### Solving for the strain along [100] under uniaxial stress at which Ca2V2O5 (Pbam) reaches a target maximum atomic spin moment

The question is at which strain along [100] under uniaxial stress the maximum atomic spin moment of Ca2V2O5 (Pbam) reaches 1.523 μB. A tolerance of 0.002 μB is allowed. Calculations with PBE in VASP answer it. The available settings are -2.4, -1.2, 0, +1.2 and +2.4 %. No others can be used.

The search begins at 0 %. This gives 1.538 μB. Too high. A single run cannot show the direction. The next run is at +1.2 %. It yields 1.564 μB. From the last two runs, a straight line gives about -0.7 %. We take -1.2 %, the nearest setting. It returns 1.524 μB. That lies within the tolerance. The search took three runs.

The runs are summarized in the following table. They appear in the order in which they were carried out.

| strain (%) | max. spin moment of an atom (μB) |
|---|---|
| 0 | 1.538 |
| 1.2 | 1.564 |
| -1.2 | 1.524 |